## Searching crystals that contain lead for a chosen bulk modulus

Using r2SCAN in the unnamed code, we calculate the bulk modulus of 13 crystals that contain lead one at a time until one reaches 70.35 GPa, within 6.00 GPa. Previous calculations supply the mean nearest-neighbour distance for all candidates, which the table shows.

```
candidate,structure,mean nearest-neighbour distance (Å)
SnPb2Se3,P-3m1,3.053
SiGePb2O8,Cmm2,1.887
Si7Ge4Pb,Cm,2.395
BaTi2PbO6,Fm-3m,2.147
SnPb2S3,P-3m1,2.949
AuPb,NiAs type,2.910
TaAlPb2O6,Fm-3m,2.105
SnPb3Te4,Cmmm,3.231
Sn3PbS4,Pm-3m,2.927
Cu2PbS2,I4/mmm,2.541
Sn2PbO4,P4_2/mbc,2.159
SrSn2PbO6,Fm-3m,2.202
ZrTiPb2O6,P4mm,2.062
```

Earlier results on crystals that contain lead point to a trend: where the mean nearest-neighbour distance is larger, the bulk modulus is mostly lower. This trend guides the choice.

1. The first candidate is Sn3PbS4. It gives 59.03 GPa.
2. The result falls short, so we pick AuPb, whose mean nearest-neighbour distance is smaller at 2.910 Å. We obtain 68.44 GPa.

The result lies within the tolerance of the target, which makes this the crystal we seek.